This search finds the share of Mg replaced by Cd for which KMgF3 (cubic perovskite) reaches a mean nearest-neighbour distance of 2.3736 Å, with a tolerance of 0.0100 Å. Runs use r2SCAN in GPAW. Runs are possible only at 0, 33.3, 66.7 and 100 %.

Starting at 33.3 % gives 2.1771 Å. This is too low, and one run does not show which direction raises it. A second run at 100 % gives 2.3764 Å. With this result inside the tolerance, the search ends. It took two runs.